Among 9 crystals of four elements, we look for an effective electron mass of 0.986 mₑ, within 0.040 mₑ. Calculations with PBE in GPAW 26.7.0 test the candidates one after another. We start from earlier calculations. They give the following minimum direct gap for the candidates.

| candidate | minimum direct gap (eV) |
|---|---|
| SrAgAsS3 (Cc) | 2.08 |
| NaLaHf2S6 (Amm2) | 1.40 |
| ZrHfTiO6 (P3m1) | 2.00 |
| Ca2ScVO6 (I4/m) | 1.57 |
| Al2Ga2SbAs3 (P-4m2) | 0.56 |
| Na2Bi2TeS3 (Cm) | 1.27 |
| BaCa2AsP (P4mm) | 1.84 |
| Zn2CdHgS4 (P-42m) | 0.91 |
| Al2Au2TeSe3 (C2) | 0.91 |

For crystals of four elements, earlier results help. When the minimum direct gap is larger, the effective electron mass is mostly larger as well. The choice follows this trend.

The first candidate is Zn2CdHgS4. Its effective electron mass comes out at 0.110 mₑ. The value is below the target. Next is Ca2ScVO6, with a larger minimum direct gap of 1.57 eV. It gives 1.001 mₑ. Close enough. This is the crystal with a result near 0.986 mₑ, and no more candidates are needed.